**The maximum zone-centre phonon frequency without LO shift of crystals of space group R3: locating a target value**

Which of the 8 crystals of space group R3 has a maximum zone-centre phonon frequency without LO shift of 423 cm⁻¹? A result within 10 cm⁻¹ is accepted, and the maximum zone-centre phonon frequency without LO shift is obtained for each candidate separately from MACE-MPA-0 calculations in MACE 0.3.16. The following table gives the known mean atomic mass of every candidate.

```
candidate    mean atomic mass (u)
LaAl2Ga5O12                  36.7
Sc2GeSnO6                    37.7
ScAl2Ga5O12                  32.0
YAl2Ga5O12                   34.2
Cr3MoSi4                     45.5
Mg2SiSnO6                    29.1
In4Ni3Pt                    103.8
BaSc2SnO6                    44.2
```

Earlier results for crystals of space group R3 show a tendency for a higher mean atomic mass to go with a lower maximum zone-centre phonon frequency without LO shift, and this tendency guides the search.

For Sc2GeSnO6, taken first, the maximum zone-centre phonon frequency without LO shift comes out as 593 cm⁻¹. This is too high, so a crystal with a higher mean atomic mass is taken next: Cr3MoSi4, whose mean atomic mass is 45.5 u. It gives 418 cm⁻¹. This meets the target: Cr3MoSi4 gives 418 cm⁻¹.